The task is to find the pressure that brings the change in volume per atom of Zn2SeS (P3m1) to -0.57 %, within 0.08 %. Each run uses Stillinger-Weber in LAMMPS 22 Jul 2025. Runs are possible at 0.5, 1, 1.5 and 2 GPa only.

The initial setting is 1.5 GPa, and the result is -1.72 %. The value is too low, and a single run gives no direction, so the next run uses 1 GPa. It yields -1.16 %.

The last two runs, joined by a straight line, point to about 0.47 GPa. The search takes 0.5 GPa, the nearest available, and obtains -0.59 %. This meets the target of -0.57 % within the tolerance, so no further run follows.